# Controlling the Poisson's ratio of Mg (hcp) through the pressure

We searched for the pressure that brought the Poisson's ratio of Mg (hcp) to 0.283, within 0.001, using PBEsol calculations performed with VASP 6.6.1. The grid of settings comprised 0, 0.5, 1 and 2 GPa only.

A first calculation was made at 0 GPa and gave 0.274. Since the result from the extreme setting used first was too low, all remaining candidates lay on one side of it. The run with 1 GPa followed and yielded 0.279. A linear estimate from the last two runs placed the target near 1.80 GPa, so the next run was made at 2 GPa, the closest available setting. It gave 0.283. This lay close enough to the target of 0.283, and the search stopped after three runs.

Each calculation reported in this section appears in the table below, in the order in which it was run.

```json
[
  {"pressure (GPa)": 0, "Poisson's ratio": 0.274},
  {"pressure (GPa)": 1, "Poisson's ratio": 0.279},
  {"pressure (GPa)": 2, "Poisson's ratio": 0.283}
]
```